Matching a required density within crystals of space group Amm2 that contain copper

Sought: one of 12 crystals of space group Amm2 that contain copper with a density of 5.71 g/cm³, within 0.30 g/cm³. Candidates are calculated one at a time with r2SCAN in the unnamed code.

The following table gives the known mean atomic mass of each candidate.

```
candidate,mean atomic mass (u)
Gd3YCu2O8,58
Ta2Cu5Rh,98
Zn7CuO8,41
BaSrCu2Ge6,79
In2Cu3Au3,126
NiCu2Sn,76
Y3Mg3CuAg2,69
Al3NiCuRh,51
Al12CuRu,35
Al3CoNiCu,44
InCuSn,99
TaAlCu,90
```

Within crystals of space group Amm2 that contain copper, earlier results show mean atomic mass and density mostly rising together, a higher mean atomic mass with a higher density. This guides the search. The first candidate is InCuSn, with a density of 7.96 g/cm³. Too high. Next is a crystal with a lower mean atomic mass: NiCu2Sn, at 76 u. It gives 9.40 g/cm³. The result for NiCu2Sn moved away from the target, against the rule of thumb, so mean atomic mass is not all that counts. Since the value is too high, we pick a candidate with a lower mean atomic mass. That is Zn7CuO8, at 41 u, which yields 5.76 g/cm³. That is close enough to the target, and this crystal is the one looked for.